The target is a Sommerfeld coefficient of 1.97 mJ/(K²·mol of atoms), within 0.20 mJ/(K²·mol of atoms), among 13 crystals that contain vanadium. Each candidate's Sommerfeld coefficient is calculated in turn with PBEsol+DMFT in w2dynamics 1.1.5 on the bands of Quantum ESPRESSO 7.5. Structure relaxation was done earlier, with r2SCAN. The DMFT results are for the paramagnetic state at 600 K.

Below is the maximum instantaneous d-shell moment of each candidate, taken from earlier calculations.

```
candidate     structure  max. instantaneous moment of a d shell (μB)
Ti2VC3            P-3m1                                        1.714
V2AlN          P6_3/mmc                                        1.839
Ta2V2Si4AsP3       I4mm                                        1.787
V5S4               I4/m                                        1.856
Nb3VN5               Cm                                        1.797
V2Zn5Fe           P-4m2                                        2.367
V2GaC          P6_3/mmc                                        1.794
V4C3O              Cmmm                                        1.758
V3GeS8             Immm                                        1.987
Ta2VWN4            P3m1                                        1.688
VIr                Cmmm                                        1.839
VPb2O4           I4/mmm                                        1.594
V3W               Fm-3m                                        1.926
```

Among crystals that contain vanadium, a larger maximum instantaneous d-shell moment has mostly gone with a larger Sommerfeld coefficient in earlier results. That guided the choice here.

First candidate: V2GaC, giving 1.66 mJ/(K²·mol of atoms).

Too low. I moved to a larger maximum instantaneous d-shell moment with V2AlN (1.839 μB), which gives 1.78 mJ/(K²·mol of atoms).

That meets the target of 1.97 mJ/(K²·mol of atoms), and the search stops after two runs.